Calculations with r2SCAN+D3(BJ) in VASP 6.6.1 were used to determine at which pressure the volume per atom of ZrCl4 (P2/c) came to 23.95 Å³, within 0.30 Å³. The calculations were restricted to the settings 0, 1.5, 3 and 6 GPa, and no other values were accessible.

Starting at 0 GPa, the first result was 27.28 Å³. The value so far was too high. Since pressure lowers the volume per atom, the next run used 3 GPa, which gave 23.85 Å³.

This met the target within the tolerance, which concluded the search. An interpolation between the runs placed exactly 23.95 Å³ at about 2.91 GPa.